The aim here is to find the share of I replaced by Br that gives RbI (rock salt) a density of 3.57 g/cm³, within 0.01 g/cm³. I ran the calculations with optB88-vdW in CP2K. The available settings are 0, 25, 50, 75 and 100 %. No runs are possible between or beyond these values.

My first run was at 25 %. It gave 3.50 g/cm³. The result lies below the target, but one run says nothing about the direction, so I added a run at 75 %. That gave 3.40 g/cm³.

The last step went the wrong way, so I tried 0 %, on the other side. It gave 3.57 g/cm³. Since this lies within the tolerance, no further runs were needed. The search took three runs in total.